Pressure as a handle on the density of BAsO4 (I-4)

Let's find, for BAsO4 (I-4), the pressure at which the density is 3.65 g/cm³, allowing 0.03 g/cm³ either way. The calculations are done with PBE in GPAW. Our options for the calculation are 0, 3, 6 and 9 GPa. Any answer has to be one of these.

Starting with 0 GPa, the result is 3.45 g/cm³. With the value too low, and given that pressure raises the density, the next setting to try is 3 GPa. It gives 3.64 g/cm³. So we are within the tolerance of the target and can stop here.